We search for the biaxial strain in the (001) plane that brings the mean nearest-neighbour distance of Si3C (P-4m2) to 2.101 Å ± 0.002 Å. All runs use r2SCAN in VASP. The available settings are 0, +1.2, +2.4 and +3.6 %. No other settings can be run.

The first run, at +2.4 %, gives 2.087 Å.

The current result is too low. It is known that stretching a crystal usually moves its atoms apart. This points to +3.6 %, which gives 2.101 Å.

This lies within the tolerance. The search stops here, after two runs.